To identify a crystal with a change in volume per atom of 2.2 % (tolerance 0.1 %) among 9 point defects in crystals that contain selenium, PBE+D3(BJ) calculations were run in GPAW for one candidate at a time. Earlier calculations had given the distance to the site's neighbours of every candidate. These values are collected in the following table.

```
candidate  crystal structure                                              defect  mean distance to neighbours (Å)
HfSeS                  P-3m1                          Zr-doped, cell of 24 atoms                           2.6701
HfSnSe4                P-3m1                          Sb-doped, cell of 24 atoms                           2.7471
Sn3Se5S                 P3m1                          Cl-doped, cell of 36 atoms                           2.8037
Nb4TeSe7                P3m1                          Sb-doped, cell of 36 atoms                           2.8063
W3MoSeS7                P3m1                          Br-doped, cell of 48 atoms                           2.6364
Ga4SeS3                 P3m1                          Si-doped, cell of 32 atoms                           2.2697
V2SeS3                  P3m1                          Te-doped, cell of 24 atoms                           2.6704
Ga2SeS                P6_3mc  12.5% Cl, −1.5% biaxial strain in the (0001) plane                           2.5869
Ti2Se3S                 P3m1                           W-doped, cell of 24 atoms                           2.5338
```

Earlier results for point defects in crystals that contain selenium had shown a tendency for those with a larger distance to the site's neighbours to have a larger change in volume per atom as well, and the search made use of this. The search began with Br-doped W3MoSeS7, which gave 0.1 %. As the last result was too low, the search moved to a larger distance to the site's neighbours and took Sb-doped Nb4TeSe7 (2.8063 Å), giving 2.2 %. This crystal was therefore the one sought, and the search ended.